### Screening of crystals with the antifluorite structure for a target lattice thermal conductivity at 300 K

Among 10 crystals with the antifluorite structure, a crystal with a lattice thermal conductivity at 300 K of 4.5 W/(m K) (tolerance 0.3 W/(m K)) is sought. Candidates are calculated one after the other with PET-MAD-S 1.6 using UPET.

The mean atomic mass of each candidate is already known and is listed below.

| candidate | mean atomic mass (u) |
|---|---|
| Li2Se | 31 |
| Na2O | 21 |
| Li2Te | 47 |
| Ca2Si | 36 |
| K2S | 37 |
| Na2Te | 58 |
| Rb2Te | 100 |
| Na2Se | 42 |
| Li2S | 15 |
| Na2S | 26 |

The choice is guided by earlier results for crystals with the antifluorite structure, in which the lattice thermal conductivity at 300 K is mostly lower where the mean atomic mass is higher. The first crystal calculated is Na2S, with a lattice thermal conductivity at 300 K of 7.4 W/(m K). Since the result is too high, a higher mean atomic mass is required. The candidate Na2Se (42 u) gives 4.7 W/(m K). The search is ended here, since this crystal is the one sought. It was found after two runs.